Finding a crystal with a given density among crystals that contain molybdenum

Below, 10 crystals that contain molybdenum are examined one at a time until one has a density within 0.20 g/cm³ of 3.25 g/cm³. Each density is calculated with PBE in the unnamed plane-wave code.

The table below gives the mean atomic mass of every candidate, which is known beforehand.

| candidate | structure | mean atomic mass (u) |
|---|---|---|
| ZrCrMoN3 | P3m1 | 47 |
| TiNbMo2 | Heusler | 83 |
| Cr2MoN3 | Immm | 40 |
| Nb3Co8Mo | P-4m2 | 71 |
| Cr3MoO12 | P4 | 28 |
| W2MoN3 | I4/mmm | 84 |
| WMo3Si8 | Immm | 58 |
| Fe2Ni2Mo | C2/m | 65 |
| Ta2VMoO8 | Cm | 53 |
| MoO3 | P4/nmm | 36 |

We rely on a trend seen in earlier results for crystals that contain molybdenum. Those with a higher mean atomic mass mostly have a higher density.

1. Starting with MoO3, we obtain 4.01 g/cm³.
2. The value is too high, which points to a lower mean atomic mass. The next choice, Cr3MoO12 at 28 u, yields 3.18 g/cm³.

This is the crystal we were looking for, and the search ends here.